Using PET-OMAD-S in UPET 0.3.1, I look for the strain along [111] under uniaxial stress at which the volume per atom of BaZrO3 (cubic perovskite) equals 14.64 Å³, within 0.01 Å³. Runs are available at -0.8, 0, +0.8 and +1.6 % and at no other setting.

Starting at +0.8 %, I obtain 14.69 Å³.

The value so far is too high. Since stretching a crystal usually gives it more volume, I know which side to search on, and I try -0.8 % next. It gives 14.59 Å³.

By a straight line through the two most recent points, the target lies at about 0.00 %. At 0 %, the closest setting I can use, I get 14.64 Å³.

That is close enough to 14.64 Å³, and the search ends.

The following table gathers the runs described above, listed in the order I ran them.

| strain (%) | volume per atom (Å³) |
|---|---|
| 0.8 | 14.69 |
| -0.8 | 14.59 |
| 0 | 14.64 |